### Finding the biaxial strain in its plane at which ZnH2O2 (single layer) has the desired minimum direct gap

Calculations with PBEsol, run in VASP, are used to find the biaxial strain in its plane that gives ZnH2O2 (single layer) a minimum direct gap of 2.253 eV within 0.006 eV. Only the settings 0, +0.5, +1 and +2 % are available for runs.

At 0 %, the first calculation yields 2.206 eV. Since the first run was made at an extreme setting and returned a value that was too low, the search can continue in one direction only. The next run used +0.5 % and gave 2.235 eV.

From a straight line through the last two points, about +0.81 % is expected to meet the target. The nearest setting is +1 %, and it gives 2.263 eV. The settings +0.5 % and +1 % are adjacent, and the target, 2.253 eV, falls between their results. Neither lies within the tolerance, so the search ends without a match. The nearest result is that of +1 %, 2.263 eV. Linear interpolation places the target at about +0.82 %.